At which share of S replaced by Te does Zn6SeS5 (P-4m2) have a mean nearest-neighbour distance of 2.31 Å, to within 0.01 Å? We address this with LDA calculations in CP2K 2026.2. Calculations could be carried out at 0, 40, 60, 80 and 100 % and at no other settings.

Run one is at 80 %, with a result of 2.50 Å. The target is lower than this. A second point at 40 % is taken to find the direction. It returns 2.39 Å. A linear estimate from the last two points puts the target near 11 %. We run at 0 %, the closest setting available. The result is 2.31 Å. The result is within the tolerance. No further runs are needed.

The table below lists all runs described above, in the order in which they were made.

| share replaced (%) | mean nearest-neighbour distance (Å) |
|---|---|
| 80 | 2.50 |
| 40 | 2.39 |
| 0 | 2.31 |